Calculations with PBEsol in VASP were used to determine the strain along [100] under uniaxial stress at which the mean nearest-neighbour distance of ZrTaNbN3 (Amm2) reaches 2.196 Å, within 0.001 Å. No settings other than -1.5, -0.75, 0, +0.75 and +1.5 % were considered in the calculations.

At −0.75 %, the first run yields 2.186 Å. The next run used +0.75 %, which gave 2.193 Å. This setting was chosen on the side indicated by physics, since stretching a crystal usually moves its atoms apart and the preceding value was too low. A linear estimate through the last two results gives about +1.39 %. The closest available setting, +1.5 %, is used next and yields 2.196 Å. This value lies within the tolerance, so the search was concluded after three runs.